Calculations with PBE in VASP 6.6.1 are run on 16 films that contain zirconium in turn. The aim is a work function of 3.794 eV. The tolerance is 0.050 eV.

Earlier calculations provide the starting data. The table lists the mean nearest-neighbour distance for each candidate.

```
candidate	crystal structure	film	mean nearest-neighbour distance (Å)
ZrHfNbN3(010)	Imm2	6.7 Å	2.1782
YbZrSi2(010)	Amm2	4.1 Å	2.6138
ZrSi(010)	–	8 Å, Si at the surface	2.5573
ZrGa3(100)	I4/mmm	3.9 Å	2.6934
ZrTe(010)	Pnma	7.6 Å	2.8262
ZrTiN(100)	Pmn2_1	7.9 Å	2.0678
ZrHfC2(10-10)	R-3m	4.8 Å	2.1591
Zr2AlSi(010)	–	8 Å, Al at the surface	2.6231
ZrWC(11-20)	P3m1	7.9 Å	2.1199
Zr2Ni(101)	I4/mcm	10.2 Å	2.6414
Zr2NiPt(010)	P2_1/m	4.2 Å	2.5107
ZrSn2(010)	Fddd	7.3 Å	2.9726
ZrHf2CN2(10-10)	P-3m1	5.6 Å	2.0744
ZrP2(010)	Pnma	7.0 Å	2.4521
ZrInCuBi(100)	P4/nmm	6.3 Å	2.8708
Zr9AlCd2(111)	–	8 Å, Cd at the surface	3.0168
```

The choice of candidates is guided by earlier results for films that contain zirconium. In these, the work function is mostly larger when the mean nearest-neighbour distance is larger.

YbZrSi2(010) is calculated first. It gives 3.563 eV. The target is higher than this result. The next choice is ZrTe(010), whose mean nearest-neighbour distance is larger, at 2.8262 Å. It gives 3.803 eV. The sought crystal has been found. No further candidates are checked.